Which of 10 crystals that contain magnesium has a volume per atom of 19.113 Å³, within 0.700 Å³? We calculate the volume per atom for one candidate at a time, using PBE+rVV10L in VASP 6.6.1. The table below gives the known mean atomic mass of every candidate.

```json
[
  {"candidate": "MgZnO2 (P-4m2)", "mean atomic mass (u)": 30.42},
  {"candidate": "MgCl2 (CdI2 type)", "mean atomic mass (u)": 31.74},
  {"candidate": "KMgScN2 (P-4m2)", "mean atomic mass (u)": 27.27},
  {"candidate": "MgO (rock salt)", "mean atomic mass (u)": 20.15},
  {"candidate": "Mg2Ge (antifluorite)", "mean atomic mass (u)": 40.41},
  {"candidate": "Mg3P2 (Pn-3m)", "mean atomic mass (u)": 26.97},
  {"candidate": "MgI2 (CdI2 type)", "mean atomic mass (u)": 92.70},
  {"candidate": "Mg2Sn (antifluorite)", "mean atomic mass (u)": 55.77},
  {"candidate": "MgBr2 (CdI2 type)", "mean atomic mass (u)": 61.37},
  {"candidate": "MgH2O2 (P-3m1)", "mean atomic mass (u)": 11.66}
]
```

Earlier results for crystals that contain magnesium show a trend. Those with a higher mean atomic mass mostly have a larger volume per atom. I used this to choose the next candidate.

For Mg2Ge, the first candidate, we get 21.961 Å³.

The value is too high, so the next crystal needs a lower mean atomic mass. We try MgCl2 (31.74 u) and get 23.021 Å³.

For MgCl2, the result went the wrong way. The rule of thumb does not hold here. The mean atomic mass alone does not decide the result. The search goes on. Since the result is too high, we look for a lower mean atomic mass. MgO has 20.15 u. Its result is 9.484 Å³.

We draw a straight line through the last two results. It meets the target at a mean atomic mass of about 28.39 u. The nearest remaining crystal is KMgScN2 (27.27 u). Its result is 19.265 Å³.

That matches the target of 19.113 Å³ within the tolerance. The search ends with this crystal.